To find a bulk modulus of 49 GPa within 4 GPa among 9 crystals that contain aluminium, we calculated the candidates one at a time with PBEsol in CP2K.

The table below lists the formation energy of each candidate, as found in earlier calculations.

```
candidate	structure	formation energy (eV/atom)
AlPt	P2_13	-1.05
AlBAsN	R3m	-0.60
SrAlGeH	P3m1	-0.53
Al2GaInSe6	P-3m1	-0.53
TiAl	P4/mmm	-0.41
SrAlSnH	P3m1	-0.45
ZrAl2	cubic Laves	-0.54
Al2SbP	R3m	-0.27
SrAlSiH	P3m1	-0.46
```

In earlier results for crystals that contain aluminium, the ones with a higher formation energy have mostly had a lower bulk modulus. We use this to pick the next candidate.

The first candidate is SrAlSnH, with a bulk modulus of 42 GPa. Since that is too low, we pick SrAlGeH, whose formation energy is lower at −0.53 eV/atom. Its result is 50 GPa. So this is the crystal we were looking for.